### Searching crystals that contain manganese for a wanted maximum atomic spin moment

The aim is to find, among 9 crystals that contain manganese, one with a maximum atomic spin moment of 3.286 μB, within 0.010 μB. We calculate the maximum atomic spin moment for one candidate at a time with PBEsol in VASP. Earlier calculations give the density of states near the Fermi level of each candidate, listed below.

```
candidate   structure  DOS within 0.2 eV of the Fermi level (states/eV per atom)
Mn2CoCuSb2      P-4m2                                                       0.29
Na2LiMnF6       Fm-3m                                                       0.42
MgMn2Ni4Si       R-3m                                                       0.64
BaMn2Sn2       I4/mmm                                                       0.41
CaMn2CdBi4       Pmm2                                                       0.53
MnCoNiPd         P4mm                                                       1.01
MnCu2SnS4       I-42m                                                       0.15
MgMn2Co         F-43m                                                       0.75
Mn2CoAuGe2      P-6m2                                                       0.81
```

Earlier results for crystals that contain manganese show that those with a higher density of states near the Fermi level mostly have a smaller maximum atomic spin moment. This helps decide which candidate to try next.

The first candidate is CaMn2CdBi4, with a maximum atomic spin moment of 3.575 μB. The result is above the target, so the next candidate should have a higher density of states near the Fermi level. MgMn2Co, with 0.75 states/eV per atom, comes out at 3.269 μB. Too low. We move to a lower density of states near the Fermi level and try MgMn2Ni4Si (0.64 states/eV per atom), which gives 3.291 μB. MgMn2Ni4Si meets the target with 3.291 μB, after three runs.